# Matching a required volume per atom within crystals that contain cobalt

Among 12 crystals that contain cobalt, which one has a volume per atom of 12.78 Å³ to within 0.30 Å³? I find out by calculating candidates one by one with PBE, in VASP.

The mean atomic mass of each candidate is already known and is listed below.

```
candidate	structure	mean atomic mass (u)
Co7Si4	P-6m2	48
SmCo4P2	P4_2/mnm	64
CoBiO3	P4mm	63
Co2Cu2N	P4/mmm	52
TbGa3Co	Pm-3m	85
LiFe3Co3Ge4	R3m	58
NaSmCo6Sn4	Imm2	83
Zn3Co20C6	Fm-3m	50
CoRuH3	Cmcm	33
Y2CoSi2	C2/m	59
MnCoO3	R-3	32
HfCoNiSi2	C2	70
```

For crystals that contain cobalt, earlier results show that a larger volume per atom mostly comes with a higher mean atomic mass. This guides my choice among the candidates.

A first calculation, for Co7Si4, gives a volume per atom of 11.33 Å³.

Too low. I therefore pick Co2Cu2N, whose mean atomic mass is higher at 52 u, and obtain 10.99 Å³.

With Co2Cu2N the value moved the wrong way, which shows that mean atomic mass is not the only factor. I carry on. To bring the value up I take Y2CoSi2, whose mean atomic mass of 59 u is higher. It yields 18.85 Å³.

The value exceeds the target. Next comes LiFe3Co3Ge4, with a lower mean atomic mass of 58 u, and it gives 12.60 Å³.

This crystal meets the target of 12.78 Å³, so the search ends here.